## Biaxial strain in the (001) plane as a route to a target minimum optical phonon frequency in CaHBr (P4/nmm)

For CaHBr (P4/nmm), we seek the biaxial strain in the (001) plane at which the minimum optical phonon frequency comes to 91.2 cm⁻¹ within 0.4 cm⁻¹, using PBE+D3(BJ) calculations in the unnamed plane-wave code. Calculations are available only at -1, 0, +1 and +2 %, so the answer must be chosen from these settings.

Starting at 0 % gives 84.7 cm⁻¹.

With the value below the target and no slope available from one run, a second run is made at -1 %, giving 82.8 cm⁻¹.

After the step in the wrong direction, the search reverses and continues at +1 % with a result of 87.5 cm⁻¹.

A straight line through the two latest results gives about +2.6 % for the target. The nearest available setting, +2 %, yields 91.1 cm⁻¹.

This meets the target of 91.2 cm⁻¹ within the tolerance, and no further runs are needed.